**Setting the pressure to match a wanted lattice parameter b for SnTeO4 (Cmmm)**

At what pressure does SnTeO4 (Cmmm) reach a lattice parameter b of 6.7623 Å, to within 0.0100 Å? To find out, we run PBEsol calculations in VASP at several settings. The settings available for a run are 0, 5, 10 and 15 GPa, and nothing in between.

Running at 0 GPa first, we obtain 6.9727 Å. The current result is too high. It is known that pressure usually shortens the lattice parameters, so the search continues with 5 GPa. This gives 6.8923 Å.

The last two results, joined by a straight line, point to about 13.1 GPa. Running at the nearest available setting, 15 GPa, gives 6.7603 Å. This meets the target within the tolerance. The search took three runs in total.

The table below lists every run described above, in the order they were carried out.

\begin{tabular}{lr}
\hline
pressure (GPa) & b (Å) \\
\hline
0 & 6.9727 \\
5 & 6.8923 \\
15 & 6.7603 \\
\hline
\end{tabular}